This part of the work searches over biaxial strain in the (001) plane for AlInAs2 (P-4m2) until its minimum direct gap matches 1.53 eV to within 0.01 eV, using B3PW91 calculations in PySCF. For the geometry, we relied on structures relaxed earlier with PBE. Runs are only possible at -1, 0, +1 and +2 %.

The first run, at +1 %, gives 1.49 eV.

Too low so far. To see which way the value moves, we ran a second point at -1 % and got 1.56 eV.

A straight line through the last two runs reaches the target at about -0.1 %. The nearest setting we can use is 0 %, which gives 1.53 eV.

That result falls inside the tolerance, which completes the search.

Here are all the runs so far, in the order they were made.

| strain (%) | minimum direct gap (eV) |
|---|---|
| 1 | 1.49 |
| -1 | 1.56 |
| 0 | 1.53 |